### Searching among crystals of space group P31m for a wanted elastic constant C44

Target: an elastic constant C44 of 38.6 GPa, with a tolerance of 3.0 GPa. Candidates: 11 crystals of space group P31m. Each is calculated in turn with SevenNet-0 in SevenNet 0.13.0.

We start from the volume per atom of each candidate, known from earlier calculations:

```
candidate    volume per atom (Å³)
Al3GaIn2P5N                20.376
Hg6Te3SeS2                 32.632
GaIn5As2N4                 19.013
Na2SeO                     20.293
Cd6Te3SeS2                 31.746
Al3GaIn2P6                 22.532
HfWN                       13.777
Ta4CN                      13.844
PtPb2                      27.332
Al5GaAs2N4                 14.500
Ga6AsN5                    13.472
```

The choice is guided by earlier results for crystals of space group P31m, where a larger volume per atom mostly went along with a lower elastic constant C44.

The calculation for HfWN, our first candidate, gives an elastic constant C44 of 69.5 GPa. That result is too high, so a crystal with a larger volume per atom comes next: Al3GaIn2P6, whose volume per atom is 22.532 Å³. It gives 28.7 GPa. A straight line through the last two results puts the target at a volume per atom of about 20.408 Å³. Of the remaining candidates, Al3GaIn2P5N comes closest, with 20.376 Å³, and gives 28.0 GPa. With Al3GaIn2P5N, the value moved the wrong way despite the guide, which shows that the volume per atom does not decide everything. We carry on. Because the result is too low, GaIn5As2N4 is calculated next. Its volume per atom of 19.013 Å³ is smaller, and it yields 21.4 GPa. The result for GaIn5As2N4 moved away from the target, against the rule of thumb, so the volume per atom is not all that counts. The search goes on. Because the result is too low, Al5GaAs2N4 is calculated next. Its volume per atom of 14.500 Å³ is smaller, and it yields 37.0 GPa. This crystal meets the target, and the search ends after five runs.